Which biaxial strain in the (111) plane gives AlP (zinc blende) a mean nearest-neighbour distance of 2.3822 Å, to within 0.0020 Å? We find out by calculating with GFN1-xTB in tblite. The runs are limited to -2.4, -1.6, -0.8 and 0 %, and nothing in between.

We start at 0 % and get 2.4082 Å. Right now we are too high. Here the physics helps: stretching a crystal usually moves its atoms apart. That points us to -0.8 %, which gives 2.3956 Å.

If we draw a straight line through the last two points, it reaches the target near -1.65 %. We run the closest available setting, -1.6 %, and get 2.3835 Å. That falls inside the tolerance around the target, and we are done after three runs.